Target: an effective electron mass of 0.687 mₑ, within 0.020 mₑ. Candidates: 9 crystals that contain yttrium. Each is calculated in turn with PBEsol in VASP. For each candidate, the band gap was calculated earlier. The table below collects these values.

```
candidate    structure  band gap (eV)
KYO2              R-3m            4.0
Y2Sc2AlInN6       P2/m            0.7
Ba3Y2O5F2       I4/mmm            3.8
LiYS2            I-42d            2.8
Y3ScGa2N6           Cm            1.7
YAlCO           P6_3mc            1.3
YGaInN3           Imm2            0.7
Li3YBr6          Fm-3m            3.0
Y2TaNbO8            P1            2.7
```

Earlier results cover crystals that contain yttrium. Within this group, the effective electron mass is mostly larger when the band gap is larger. This trend guides the next choice.

1. The first candidate is Y3ScGa2N6. Its effective electron mass comes out as 0.288 mₑ.
2. The last result is too low. A crystal with a larger band gap is next. This is Li3YBr6, with a band gap of 3.0 eV. It gives 0.427 mₑ.
3. Too low. The next pick is Ba3Y2O5F2, whose band gap is larger, at 3.8 eV. It gives 0.442 mₑ.
4. Since the value is too low, KYO2 follows. Its band gap of 4.0 eV is larger. The calculation gives 0.680 mₑ.

The condition is fulfilled by this crystal. No further candidates are examined.